### Search among crystals that contain selenium for a specified formation energy

The aim was to find which of 8 crystals that contain selenium has a formation energy of -0.26 eV/atom to within 0.02 eV/atom. Candidates were calculated one after another with the unnamed code at the PBEsol level.

The table below summarizes the mean atomic mass of the candidates, which was known prior to the search.

```
candidate    structure  mean atomic mass (u)
Zn3Hg3Se2S4         P1                    90
Ca2GaAgSe4       I-42m                    72
GaCuSiSe4          I-4                    68
In3Ag5Se4           Cm                   100
Zn2AlAgSe4       I-42m                    73
NaLiTeSe          P3m1                    59
Zn2SeS           I-42d                    60
SnSeS           P4/mbm                    77
```

Among crystals that contain selenium, a higher mean atomic mass has been found in earlier results to go mostly with a higher formation energy, and the selection was guided accordingly.

A value of -0.70 eV/atom was obtained for the first candidate, NaLiTeSe. The value being below the target, the next candidate was SnSeS, which has a higher mean atomic mass (77 u). It gave -0.25 eV/atom. Agreement within the tolerance was thereby obtained, and the search among the crystals was ended after two runs.